**Point defects in crystals that contain arsenic screened for a given change in volume per atom**

Among 13 point defects in crystals that contain arsenic, we looked for a crystal with a change in volume per atom of 1.05 %, within 0.09 %. Each candidate was calculated separately with LDA in VASP. For each candidate, the distance to the site's neighbours was available from previous calculations. These values are listed here.

```
candidate   crystal structure                      defect  mean distance to neighbours (Å)
GaIn2AsP2                P3m1  Cd-doped, cell of 24 atoms                            2.557
Ga2AsP                    R3m   S-doped, cell of 32 atoms                            2.430
GaAs                 wurtzite   P-doped, cell of 36 atoms                            2.360
Al4AsP3                  Amm2  Sn-doped, cell of 32 atoms                            2.552
AlGa5AsP5                  Pm                      20% Pb                            2.663
BeSnAs2                   R3m  Si-doped, cell of 28 atoms                            2.353
AlGa4As3P2                R3m  Se-doped, cell of 30 atoms                            2.516
In2Pt10AsP               Pmmm                      10% Ga                            2.797
Ga4AsN3                  P3m1  Si-doped, cell of 32 atoms                            2.291
Ga5AsP4                   R3m  Mg-doped, cell of 30 atoms                            2.459
GaInAs2                 P-4m2  Ge-doped, cell of 32 atoms                            2.482
AlB3As2P2                 R3m  Ge-doped, cell of 32 atoms                            2.056
Al3AsP2                 I-4m2  Ge-doped, cell of 30 atoms                            2.377
```

We used a trend seen in earlier results for point defects in crystals that contain arsenic: a larger distance to the site's neighbours mostly went with a larger change in volume per atom. The search began with Si-doped BeSnAs2. Its change in volume per atom was calculated as -0.27 %. Because the last result was too low, Ge-doped GaInAs2, with a larger distance to the site's neighbours of 2.482 Å, was calculated next and gave -0.15 %. That was too low, so a crystal with a larger distance to the site's neighbours came next: Cd-doped GaIn2AsP2, whose distance to the site's neighbours was 2.557 Å. It gave 1.50 %. A straight line through the last two results put the target at a distance to the site's neighbours of about 2.537 Å. Of the candidates left, Sn-doped Al4AsP3 came nearest, at 2.552 Å, and it gave 1.17 %. Since the value was too high, the next candidate had a smaller distance to the site's neighbours. This was Se-doped AlGa4As3P2, with a distance to the site's neighbours of 2.516 Å, and it gave 1.09 %. With this result close enough to 1.05 %, the search among the crystals was complete.